Among 10 crystals of space group Pmm2 that contain iridium, one with a formation energy of −0.22 eV/atom to within 0.02 eV/atom is sought. Candidates are calculated one after another, using PBEsol in the unnamed plane-wave code.

The candidates and their mean nearest-neighbour distance, known from earlier calculations, are as follows.

| candidate | mean nearest-neighbour distance (Å) |
|---|---|
| PtIrWMo | 2.722 |
| NiIrSi2 | 2.357 |
| TiCoIrRuSi8 | 2.396 |
| CoNiIrRuSi8 | 2.335 |
| PtIrW2 | 2.728 |
| CuIrMo2 | 2.676 |
| CoPdIrRuSi8 | 2.360 |
| CoPtIrRuSi8 | 2.359 |
| Ni3Ir5Ge4 | 2.451 |
| CuIrW2 | 2.686 |

For crystals of space group Pmm2 that contain iridium, earlier results indicate that the formation energy is mostly higher where the mean nearest-neighbour distance is larger. This trend is used to select the next candidate.

For the first candidate, CuIrMo2, the formation energy comes out as −0.06 eV/atom. As the result lies above the target, Ni3Ir5Ge4 is chosen next for its smaller mean nearest-neighbour distance of 2.451 Å. It yields −0.11 eV/atom. Since the value exceeds the target, the search moves to a smaller mean nearest-neighbour distance and takes NiIrSi2 (2.357 Å). Its result is −0.59 eV/atom. A straight line through the last two results places the target at a mean nearest-neighbour distance of about 2.429 Å. Of the remaining candidates, TiCoIrRuSi8 comes closest, at 2.396 Å, and gives −0.46 eV/atom. The search concludes with no crystal identified. By the guiding rule and the values obtained in four runs, the mean nearest-neighbour distance of the wanted crystal should lie between 2.396 Å and 2.451 Å. Among the candidates not yet tried, none has a mean nearest-neighbour distance in that range. Of the results, Ni3Ir5Ge4 came closest, at −0.11 eV/atom.